We seek the pressure at which Nb3RuCN2 (I4mm) has a mean nearest-neighbour distance of 2.1475 Å, to within 0.0004 Å. The answer comes from r2SCAN calculations run in VASP 6.6.1. The accessible settings are limited to 0, 2, 4 and 6 GPa.

The search begins at 0 GPa, which yields 2.1506 Å. Because pressure usually brings the atoms closer together, the search can respond to a value that is too high in a definite way. It continues with 4 GPa. That run gives 2.1445 Å. Drawing a straight line through the two latest points places the target near 2.0 GPa. The run is made at 2 GPa, the nearest available setting, and gives 2.1474 Å. With this value the target is reached within the tolerance. The search is complete.

The table below lists all runs described above. They appear in the order in which they were made.

```
pressure (GPa),mean nearest-neighbour distance (Å)
0,2.1506
4,2.1445
2,2.1474
```